Using MACE-MPA-0 in MACE 0.3.16, we seek the biaxial strain in the (001) plane for which the strain normal to the plane of MgInNi2 (Heusler) comes to -1.91 %, allowing a tolerance of 0.20 %. Because the runs could be performed only at -1.5, -0.75, +0.75 and +1.5 %, the search for the wanted value is restricted to these settings.

The first run, at -0.75 %, gives 1.13 %. The value so far was too high. Because a crystal that is stretched in a plane usually gets thinner across it, the next run used +1.5 %, which gave -2.02 %. That is close enough to the target of -1.91 %, and the search is complete after two runs. Interpolated between the calculated settings, the point giving exactly -1.91 % lies at about +1.421 %.